How the lattice parameter c of Si4Ge5Sn2C (Cm) depends on pressure

The target is a lattice parameter c of 6.794 Å for Si4Ge5Sn2C (Cm), within 0.007 Å. I varied the pressure and calculated each setting with r2SCAN in VASP 6.6.1. The settings available to me are 0, 2, 4 and 6 GPa, and nothing in between.

Starting at 0 GPa, I got 6.845 Å. Right now the value is too high. Since pressure usually shortens the lattice parameters, I moved to 4 GPa. The value there is 6.745 Å. From the last two runs, a linear estimate gives about 2.0 GPa. The closest available choice is 2 GPa. The result there is 6.793 Å. That is within the tolerance, so the search stops here.